I want to find, among 9 crystals of three elements, one with a band gap of 2.09 eV within 0.10 eV. Each candidate is calculated separately with LDA in GPAW 26.7.0. All structures were first relaxed with r2SCAN, and I used them as they were. Known in advance is the mean atomic mass of each candidate, as follows.

```json
[
  {"candidate": "CdTiO3", "structure": "R-3", "mean atomic mass (u)": 41.65},
  {"candidate": "TaTl3Se4", "structure": "I-43m", "mean atomic mass (u)": 138.75},
  {"candidate": "AuHg2Bi", "structure": "F-43m", "mean atomic mass (u)": 201.78},
  {"candidate": "Ga7As6P", "structure": "R3", "mean atomic mass (u)": 69.18},
  {"candidate": "Zr3WSi2", "structure": "Fmm2", "mean atomic mass (u)": 85.61},
  {"candidate": "Zn6Te5S", "structure": "P-4m2", "mean atomic mass (u)": 88.53},
  {"candidate": "In2TeS", "structure": "Ima2", "mean atomic mass (u)": 97.32},
  {"candidate": "Na3AlP2", "structure": "Ibam", "mean atomic mass (u)": 26.32},
  {"candidate": "RbAsF6", "structure": "R-3", "mean atomic mass (u)": 34.30}
]
```

In earlier results for crystals of three elements, the band gap is mostly smaller when the mean atomic mass is higher. This tells me which candidate to try.

For AuHg2Bi, my first candidate, I obtain 0.00 eV. Since that falls short, I pick TaTl3Se4, with the lower mean atomic mass of 138.75 u. Its result is 2.08 eV. With this I have found the crystal for the target of 2.09 eV after two runs.